Tuning the band gap of Al3GaS6 (R3) by strain along [0001] under uniaxial stress

To find the strain along [0001] under uniaxial stress that gives Al3GaS6 (R3) a band gap of 2.594 eV (within 0.007 eV), we ran a series of HSE06@PBE calculations in GPAW 26.7.0. The structures used here were first relaxed with PBE. The tabulated values were then calculated on those fixed structures. Only the settings 0, +0.75, +1.5 and +2.25 % can be used here, so any value in between has to be judged from these runs.

We start at 0 %. This gives 2.720 eV. Starting from an extreme setting, the first result was too high. Settings on that side are exhausted by definition, so we move inward to +1.5 %. The result there is 2.644 eV. The last two runs suggest, by a straight line, a setting of about +2.49 %. At +2.25 %, the closest available, the result is 2.590 eV. This is acceptably close to the target of 2.594 eV, so the search is complete.